On the strain along [100] under uniaxial stress at which TaNO (C2/m) attains a set uniaxial stress

Sought: the strain along [100] under uniaxial stress at which the uniaxial stress of TaNO (C2/m) reaches −1.590 GPa, within 0.400 GPa. This is answered by calculations with MACE-MPA-0 in MACE 0.3.16. Runs are restricted to the settings -1.6, -0.8, +0.8 and +1.6 %.

The search begins at +1.6 %, which gives 3.456 GPa. So far the result is too high. It is known that more stretching needs more tensile stress. The next setting was therefore +0.8 %, which gave 1.780 GPa. A straight line through the two latest results meets the target at about −0.81 %. The setting −0.8 % is taken as nearest and gives −1.857 GPa. This result lies within the tolerance, so no further runs are needed. Total: three runs.

For reference, the runs are tabulated below in the order in which they were made.

```
strain (%)  uniaxial stress (GPa)
1.6                         3.456
0.8                         1.780
−0.8                       −1.857
```